Which of 9 crystals of space group R-3c has a minimum direct gap of 5.44 eV, within 0.20 eV? We calculate the minimum direct gap with MS2 in VASP 6.6.1, one candidate after another.

The mean atomic mass of each candidate is already known and appears in the following table.

| candidate | mean atomic mass (u) |
|---|---|
| LaYO3 | 55.2 |
| Y2O3 | 45.2 |
| LaLuO3 | 72.4 |
| LaScO3 | 46.4 |
| Ga2O3 | 37.5 |
| In2O3 | 55.5 |
| Al2O3 | 20.4 |
| YAlO3 | 32.8 |
| LaCoO3 | 49.2 |

For crystals of space group R-3c, earlier results link a higher mean atomic mass to a mostly smaller minimum direct gap, and the search relies on this link.

We calculate LaLuO3 first and obtain 4.18 eV. We continue with In2O3, whose mean atomic mass is lower at 55.5 u, because the last result is too low. This yields 1.40 eV. The result for In2O3 moves away from the target, against the rule of thumb, so the mean atomic mass does not decide the matter on its own. To bring the result up, we take a crystal with a lower mean atomic mass, namely Al2O3 at 20.4 u. Its result is 6.75 eV. A straight line through the last two results crosses the target at a mean atomic mass near 29.0 u. We therefore calculate YAlO3, whose mean atomic mass of 32.8 u is closest, and get 5.51 eV. The value lies within the tolerance, so this is the crystal in question and no further candidates need checking.